**Searching over the biaxial strain in the (100) plane for a chosen minimum direct gap of AlGa2P3 (Cmc2_1)**

To find the biaxial strain in the (100) plane at which the minimum direct gap of AlGa2P3 (Cmc2_1) comes to 1.49 eV (within 0.01 eV), I ran PBEsol calculations in VASP 6.6.1. Keep in mind that calculations could only be done for 0, +0.8, +1.6 and +2.4 %.

At 0 %, the first calculation comes out at 1.58 eV. With the first run at the end of the range already too high, the search could only move one way. Running +1.6 % gave 1.53 eV.

From a linear estimate through the last two runs, the target should be near +2.88 %. The closest available setting, +2.4 %, gives 1.48 eV. Close enough: the result is within tolerance, and three runs were needed in total.